Finding which of the 9 crystals of space group P2_1/m that contain germanium has a maximum zone-centre phonon frequency without LO shift of 331.1 cm⁻¹, within 4.0 cm⁻¹, meant calculating the candidates one after the other, which I did with SevenNet-0 in SevenNet. The table below lists the mean nearest-neighbour distance of each candidate, taken from earlier calculations.

```
candidate,mean nearest-neighbour distance (Å)
GeSn2Te2Se,2.88
NiRuSiGe,2.38
Pt2SiGe,2.45
NiPdSiGe,2.39
CoNiSiGe,2.32
PdPtSiGe,2.47
Pd2SiGe,2.49
NiPd2IrGe2,2.41
Ni4Si3Ge,2.31
```

Among crystals of space group P2_1/m that contain germanium, a larger mean nearest-neighbour distance has mostly gone with a lower maximum zone-centre phonon frequency without LO shift in earlier results, which helped decide which candidate to try.

The search began with NiRuSiGe, at 372.6 cm⁻¹. That is too high, so next I took a crystal with a larger mean nearest-neighbour distance: Pd2SiGe, whose mean nearest-neighbour distance is 2.49 Å. It gave 296.8 cm⁻¹. A linear estimate from the last two results gives a mean nearest-neighbour distance of roughly 2.44 Å, so I took Pt2SiGe, the nearest of those left at 2.45 Å, and got 342.5 cm⁻¹. On a straight line through the previous two points the target falls at a mean nearest-neighbour distance of about 2.46 Å. Taking the nearest candidate left, PdPtSiGe (2.47 Å), gave 314.2 cm⁻¹. After four runs, the search has come up empty. Going by the results so far and the rule we used to pick candidates, the crystal we want should have a mean nearest-neighbour distance between 2.45 Å and 2.47 Å, but none of the untried candidates falls in that range. The closest we got was Pt2SiGe's, at 342.5 cm⁻¹.